The search described below seeks the biaxial strain in the (001) plane at which WB4 (Immm) has a density of 8.81 g/cm³, within 0.02 g/cm³, with every run done with PBEsol in the unnamed plane-wave code. Runs are available at -1.5, -0.75, 0, +0.75 and +1.5 % and at no other settings, which means the setting in question can only be one of these.

Starting at 0 %, the calculation gives 8.92 g/cm³.

It is known that stretching a crystal usually lowers its density. With the current value too high, this pointed the search toward +1.5 %, and the run there gave 8.69 g/cm³.

Drawing a straight line through the two most recent points puts the target at roughly +0.72 %, and the run at +0.75 %, the nearest available setting, yields 8.80 g/cm³.

The result is within the tolerance of the target, which concludes the search.